For Mg5ZnTe6 (P-31m), we look for the strain along [0001] under uniaxial stress that brings the uniaxial stress to -1.63 GPa, within 0.20 GPa. The runs are done with SG4 in VASP 6.6.1. Runs can only be done at -2, -1, +1 and +2 %. Nothing in between is available.

The first run, at +1 %, gives 0.81 GPa. So far the result is too high. It is known that more stretching needs more tensile stress. This points to -1 % as the next setting, and it gives -0.82 GPa. The linear estimate from the last two runs puts the target near -2.0 %. We run at -2 %, the closest setting, and obtain -1.64 GPa. The target of -1.63 GPa is met within the tolerance, and the search finishes after three runs.